Calculations with PBEsol, run in VASP 6.6.1, are used to find the share of Sb replaced by P that brings the density of Al2SbAs (R3m) to 3.03 g/cm³, allowing 0.05 g/cm³ either way. The calculations can only be run at a fixed set of settings, however: 0, 33.3, 66.7 and 100 %.

A first calculation at 66.7 % comes out at 3.43 g/cm³. This is above the target, but one run alone cannot say in which direction to move. A second run at 0 % gives 4.00 g/cm³.

Since the result moved the wrong way, 100 %, on the opposite side, comes next, with 3.06 g/cm³. That lies within the tolerance, and no further runs are needed.